## Matching the density of states near the Fermi level of Ti2Cd (I4/mmm) to a target through the biaxial strain in the (001) plane

At which biaxial strain in the (001) plane does the density of states near the Fermi level of Ti2Cd (I4/mmm) reach 0.691 states/eV per atom, within 0.004 states/eV per atom? Calculations with PBEsol in Elk answer this. No setting other than -0.8, 0, +0.8 and +1.6 % can be run.

A first calculation at −0.8 % yields 0.606 states/eV per atom. With the first run at an extreme setting and its value too low, the search can only continue to one side. +0.8 % gives 0.657 states/eV per atom.

A linear estimate from the last two runs puts the target at about +1.87 %, so we run the closest setting, +1.6 %, and get 0.689 states/eV per atom. That is within tolerance, so no further run is needed. The search took three runs.